This search looks for a crystal with a minimum direct gap of 1.392 eV, within 0.100 eV, among 16 crystals of four elements. Each candidate is calculated separately with r2SCAN as implemented in the unnamed plane-wave code. For each candidate, the volume per atom from earlier calculations is given in the following table.

| candidate | structure | volume per atom (Å³) |
|---|---|---|
| Ba2TaAlO6 | Fm-3m | 12.7 |
| Sc2AlIn2N5 | C2/m | 11.3 |
| MgGaInS4 | R3m | 21.6 |
| YSc2AlN4 | R3m | 11.4 |
| Cd2PbSe2S | I-4m2 | 30.9 |
| SrSc2SnO6 | R32 | 12.9 |
| SrHf2PbO6 | P4mm | 14.1 |
| La2AsClF2 | P4mm | 20.4 |
| ScAlIn2N4 | Cm | 13.9 |
| Y2Sc3InN6 | C2/m | 12.7 |
| Zn4AlInO7 | P6_3/mmc | 11.5 |
| LaSc2AlO6 | R3 | 12.0 |
| SrTi2SnO6 | P4/mmm | 12.0 |
| CdPbTeSe | R3m | 28.7 |
| ZnCd2C3N6 | C2/m | 12.3 |
| Lu5Y2GaN8 | P4/mmm | 13.3 |

Within crystals of four elements, earlier results associate a larger volume per atom mostly with a smaller minimum direct gap, which guides the choice. For the first candidate, CdPbTeSe, the minimum direct gap comes out as 1.182 eV. With the value too low, the next choice is MgGaInS4, whose volume per atom of 21.6 Å³ is smaller. The calculation gives 1.342 eV. With this result the target of 1.392 eV is met within the tolerance, and the search among the crystals ends here.